**SiC (zinc blende): setting the ionisation energy by adjusting the thickness of a hydrogen-capped film with (110) faces**

You wanted to know what thickness of a hydrogen-capped film with (110) faces brings the ionisation energy of SiC (zinc blende) to 5.691 eV, give or take 0.006 eV. I ran HSE06@PBE calculations in GPAW 26.7.0 to find out. The crystal structures themselves come from an earlier relaxation with PBEsol. The set-up only allows runs at 4.6, 7.7, 10.8 and 13.9 Å, so I can't check any intermediate values.

To begin with I did a run at 13.9 Å and got 5.678 eV. The opening run took the setting at one limit of the range and fell short. Every remaining candidate therefore lay on one side, and 7.7 Å came next, giving 5.734 eV.

The results at 7.7 Å and 13.9 Å bracket the target, so I went to 10.8 Å, between them, and obtained 5.694 eV. That falls within the tolerance, so no further runs were needed.